To find the strain along [0001] under uniaxial stress for which the volume per atom of Ge3N4 (P31c) is 12.68 Å³ (within 0.01 Å³), I ran a series of PBEsol calculations in Quantum ESPRESSO 7.5. Only 0, +1.2, +2.4 and +3.6 % can be used as settings.

A first run at 0 % results in 12.46 Å³. The value so far is too low. Since stretching a crystal usually gives it more volume, I moved to +2.4 %, which gave 12.60 Å³. A straight line through the last two runs reaches the target at about +3.8 %. The nearest available setting is +3.6 %, which gives 12.68 Å³. That is close enough to the target of 12.68 Å³, and no further runs were needed.